### Adjustment of thickness of a film with (100) faces to reach a set mean nearest-neighbour distance for Y2Sc3N5 (C2/m)

For Y2Sc3N5 (C2/m), the thickness of a film with (100) faces giving a mean nearest-neighbour distance of 2.2372 Å, to within 0.0060 Å, was sought through a series of calculations with MACE-MPA-0 in MACE 0.3.16. The available settings were limited to 4.7, 9.5, 14.2 and 19 Å, and no runs were made at other values.

The run at 4.7 Å came first and gave 2.1122 Å.

The value from the first run was too low, and that run had already used a setting at the limit of the range. This left settings on one side only. The run with 9.5 Å gave 2.1805 Å.

The result had moved toward the target without reaching it, so 14.2 Å, further in the same direction, was tried next and gave 2.2162 Å.

The last step had gone the right way but not far enough, so the next run was made further on, at 19 Å. It gave 2.2351 Å.

This lay within the tolerance, and no further settings were tried.

The runs described above are listed below in the order in which they were made.

```json
[
  {"thickness (Å)": 4.7, "mean nearest-neighbour distance (Å)": 2.1122},
  {"thickness (Å)": 9.5, "mean nearest-neighbour distance (Å)": 2.1805},
  {"thickness (Å)": 14.2, "mean nearest-neighbour distance (Å)": 2.2162},
  {"thickness (Å)": 19, "mean nearest-neighbour distance (Å)": 2.2351}
]
```